# Search over share of Al replaced by Ga for a target electronic permittivity of AlN (zinc blende)

For AlN (zinc blende), the share of Al replaced by Ga is sought at which the electronic permittivity equals 5.06 to within 0.07. The runs were made in the unnamed code with PBE. Only the settings 0, 25, 50, 75 and 100 % are available for the runs.

A first run was made at 75 %, giving 5.64. A second run at 100 % was needed, because the value was too high and one run alone gives no direction. It yielded 6.15.

Drawing a straight line through the last two results gives about 47 % for the target. At 50 %, the nearest setting available, 5.26 was found. The next run was made further along, at 25 %, because the last step had not gone far enough. It gave 4.93. The target of 5.06 lies between the results for 25 % and 50 %, which are neighbouring settings, but neither result is within the tolerance. The closest result, 4.93, is obtained with 25 %. A straight line between the two results reaches the target at about 35 %.

All completed runs are given in the following table, listed in the order in which they were made.

| share replaced (%) | electronic relative permittivity |
|---|---|
| 75 | 5.64 |
| 100 | 6.15 |
| 50 | 5.26 |
| 25 | 4.93 |